We wish to determine the biaxial strain in the (100) plane that brings the volume per atom of ZnCu2GeSe4 (I-4) to 20.287 Å³, to within 0.050 Å³. The calculations are made in the unnamed plane-wave code with LDA. The calculations can be carried out only at the following settings: -4.5, -3, -1.5 and 0 %.

The first run, at −1.5 %, gives 20.444 Å³. The value so far is too high. We know that stretching a crystal usually gives it more volume, so the next setting to try is −3 %. It gives 20.186 Å³. No available setting gives a result within the tolerance. The neighbouring settings −3 % and −1.5 % give results on either side of the target of 20.287 Å³, yet both miss it. Of these, −3 % comes closest, with 20.186 Å³. Interpolating linearly between them, we would expect the target at about −2.4 %.